### Adjusting the thickness of a hydrogen-capped film with (001) faces to set the electron affinity of Ge (P4_32_12)

Using HSE06@PBE in GPAW, we look for the thickness of a hydrogen-capped film with (001) faces that gives Ge (P4_32_12) an electron affinity of 3.2 eV, within 0.1 eV. The crystal structures had been relaxed beforehand with another method, PBE. Calculations are available only at the following settings: 3.6, 5.3, 7.1 and 8.9 Å.

A first calculation at 8.9 Å yields 3.6 eV. The first run used a setting at one end of the available range, and its value came out too high. Only the settings on one side of it therefore remain, and the next is 5.3 Å, which gives 3.1 eV. This is close enough to the target, and no further run is needed.